# Biaxial strain in the (001) plane and the Fermi velocity of TiAs (rock salt)

This section determines the biaxial strain in the (001) plane at which the Fermi velocity of TiAs (rock salt) reaches 4.51 ×10⁵ m/s, within 0.02 ×10⁵ m/s, using PBE calculations in the unnamed code. Runs can be carried out at -4.5, -3, -1.5 and 0 %, and at no other setting.

At 0 %, the initial run gives 4.26 ×10⁵ m/s.

The value from the first run, made at the end of the available range, is too low. The search accordingly moves to the settings that remain on one side, beginning with -3 %, which gives 4.51 ×10⁵ m/s.

This value lies within the tolerance of the target, so the search stops here.